# Adjusting the biaxial strain in the (11-20) plane to obtain a chosen mean nearest-neighbour distance for VMoC (P3m1)

The aim is to find the biaxial strain in the (11-20) plane at which the mean nearest-neighbour distance of VMoC (P3m1) reaches 2.0483 Å, within 0.0009 Å. Calculations with PBE in VASP are used to answer this. Runs can be performed at -1, -0.5, 0, +0.5 and +1 %, and at no settings in between.

We start at +1 %, where the calculation yields 2.0592 Å. At this point the result is too high. It is known that stretching a crystal usually moves its atoms apart. This points the search toward 0 %, where the value is 2.0571 Å. The last step went in the right direction but not far enough, so the next run is at -0.5 %, further on. It gives 2.0489 Å. This meets the target of 2.0483 Å within the tolerance, so the search stops after three runs.

The runs discussed above are summarized below, listed in the sequence in which they were made.

| strain (%) | mean nearest-neighbour distance (Å) |
|---|---|
| 1 | 2.0592 |
| 0 | 2.0571 |
| -0.5 | 2.0489 |